Search over biaxial strain in the (001) plane for a chosen minimum direct gap of Si5GeN8 (Pm)

The aim was to find the biaxial strain in the (001) plane at which the minimum direct gap of Si5GeN8 (Pm) reached 4.869 eV, within 0.002 eV. Calculations with rSCAN in VASP 6.6.1 were used. All structures were taken from prior relaxations with PBEsol. Runs were possible only at -2, -1, 0, +1 and +2 %.

The search started at 0 %, which gave 4.824 eV. The value was below the target. With a single run the direction was unknown, so a second run followed at -1 %, giving 4.870 eV. This was within the tolerance, and the search for 4.869 eV ended after two runs.